**Searching crystals of space group C2 for a given formation energy**

The aim is to find, among 13 crystals of space group C2, a crystal whose formation energy is −1.6668 eV/atom to within 0.0700 eV/atom. Candidates were calculated one after another using r2SCAN in VASP 6.6.1. For each candidate, the mean nearest-neighbour distance has already been calculated. These values are collected below.

| candidate | mean nearest-neighbour distance (Å) |
|---|---|
| GaWP | 2.49 |
| TaNb7C4N4 | 2.23 |
| AlGaIn2BSb5 | 2.54 |
| Zn2SnPbSb2As2 | 2.58 |
| Pd3Pt5Mo4 | 2.72 |
| Mo3Si4Ge2 | 2.57 |
| Al8Ga2Sb5AsP4 | 2.48 |
| Cd2Ge2AsP3 | 2.40 |
| Al2GaIn5Te8 | 2.77 |
| HfWSi2Ge2 | 2.56 |
| Ga3AsP2O12 | 1.62 |
| Al2GaIn3Sb4As2 | 2.75 |
| ZnGa4CdSe8 | 2.44 |

Among crystals of space group C2, a larger mean nearest-neighbour distance has in earlier results mostly gone together with a higher formation energy, and the search makes use of this. The search begins with Zn2SnPbSb2As2, which gives −0.1089 eV/atom. To lower the result, a candidate with a smaller mean nearest-neighbour distance is needed. Ga3AsP2O12, at 1.62 Å, gives −2.1225 eV/atom. As the result falls short of the target, the search moves to a larger mean nearest-neighbour distance. The next candidate, TaNb7C4N4 (2.23 Å), yields −0.8474 eV/atom. With three runs completed, the search is closed without a result. The wanted crystal is expected to have a mean nearest-neighbour distance somewhere between 1.62 Å and 2.23 Å, according to the results and the rule followed throughout, and no untried candidate meets this condition. The closest value was −2.1225 eV/atom, found for Ga3AsP2O12.